For LaMg (CsCl type), the biaxial strain in the (001) plane was sought at which the mean nearest-neighbour distance equalled 3.3970 Å to within 0.0010 Å. The mean nearest-neighbour distance was calculated with r2SCAN+D3(BJ)-ATM using the unnamed code. Runs were possible only at the following settings: -3, -2, -1 and 0 %.

The first run, at 0 %, gave 3.4203 Å.

The current value was too high, and because stretching a crystal usually moves its atoms apart, the search turned to the side this implied. At -2 % the result was 3.4031 Å.

Drawing a straight line through the two most recent results gave an estimate of about -2.7 %. At -3 %, the nearest setting available, the value was 3.3969 Å.

The value was within the tolerance, so the search concluded after three runs.

The table below lists each of these runs in the order in which it was performed.

```
strain (%)  mean nearest-neighbour distance (Å)
0                                        3.4203
-2                                       3.4031
-3                                       3.3969
```